Using r2SCAN in VASP, calculate the substitution energy of 11 lead-doped crystals one by one until one comes to 3.16 eV within 0.10 eV.

From previous calculations, the distance to the site's neighbours of each candidate is as follows.

| candidate | crystal structure | defect | mean distance to neighbours (Å) |
|---|---|---|---|
| In2O3 | R-3c | Pb-doped, cell of 30 atoms | 2.314 |
| Sr2HfSnO6 | I4/m | Pb-doped, cell of 40 atoms | 2.132 |
| AgSbTe2 | R-3m | Pb-doped, cell of 28 atoms | 3.160 |
| CdTe | zinc blende | Pb-doped, cell of 32 atoms | 3.105 |
| Al3BAs2P2 | P3m1 | Pb-doped, cell of 32 atoms | 2.593 |
| Cu2HgSnS4 | I-42m | Pb-doped, cell of 32 atoms | 2.580 |
| AgAuF4 | I4/mcm | Pb-doped, cell of 24 atoms | 2.515 |
| Ca3Rh4Sn13 | Pm-3n | Pb-doped, cell of 40 atoms | 3.396 |
| AlInSbP | P3m1 | Pb-doped, cell of 36 atoms | 2.824 |
| Al4Ga2AsP5 | Cm | Pb-doped, cell of 36 atoms | 2.680 |
| ScAlInN3 | P3m1 | Pb-doped, cell of 36 atoms | 2.267 |

In earlier results for lead-doped crystals, a lower substitution energy was mostly found together with a larger distance to the site's neighbours. This steers the choice.

1. Started with Pb-doped Ca3Rh4Sn13. Its substitution energy comes out at -0.13 eV.
2. The value is too low, so the next pick has a smaller distance to the site's neighbours. Pb-doped Al3BAs2P2, with 2.593 Å, gives -0.03 eV.
3. That is below the target. Moved to a smaller distance to the site's neighbours with Pb-doped Sr2HfSnO6, at 2.132 Å. Result: 3.16 eV.

Match found: this is the crystal that was looked for. Search closed.